## Matching a target electron affinity among films that contain oxygen

The aim is to find, among 11 films that contain oxygen, a crystal with an electron affinity of 4.763 eV within 0.100 eV. Candidates are calculated one after another with PBE in Quantum ESPRESSO.

Earlier calculations give the mean nearest-neighbour distance for every candidate, as shown in the table.

| candidate | crystal structure | film | mean nearest-neighbour distance (Å) |
|---|---|---|---|
| TiO2(001) | I4_1/amd | 12.1 Å | 1.9457 |
| HfO2(100) | Pca2_1 | 5.3 Å | 2.0002 |
| VInO4(010) | P2/c | 5.7 Å | 1.7995 |
| BaSrHf2O6(100) | I-42m | 8.8 Å | 2.1421 |
| Ge2N2O(010) | Cmc2_1 | 5.8 Å | 1.7738 |
| NbVO5(010) | Cm | 9.3 Å | 1.7439 |
| KSClO3(001) | – | 7 Å, S at the surface | 1.7935 |
| Sc2O3(0001) | P-3m1 | 5.5 Å | 2.1292 |
| ScAlO3(001) | C2/m | 17.3 Å | 1.8313 |
| AlGaO3(100) | C2/m | 10.4 Å | 1.8479 |
| LaAsO3(001) | P2_1/m | 12.1 Å | 1.9484 |

Earlier results for films that contain oxygen show that those with a larger mean nearest-neighbour distance mostly have a smaller electron affinity. This guides the choice of candidates. First in line is NbVO5(010), with a calculated value of 5.002 eV. To bring the value down, the search moves to a larger mean nearest-neighbour distance. With 1.7738 Å, Ge2N2O(010) is chosen, and it gives 4.987 eV. Since the value is too high, we turn to VInO4(010), with a larger mean nearest-neighbour distance of 1.7995 Å. The result is 5.921 eV. Against expectation, VInO4(010) gives a value further from the target, so the mean nearest-neighbour distance is only part of the picture. The search continues. To bring the value down, the search moves to a larger mean nearest-neighbour distance. With 1.9457 Å, TiO2(001) is chosen, and it gives 4.793 eV. This crystal is the one that was looked for, and the search ends here.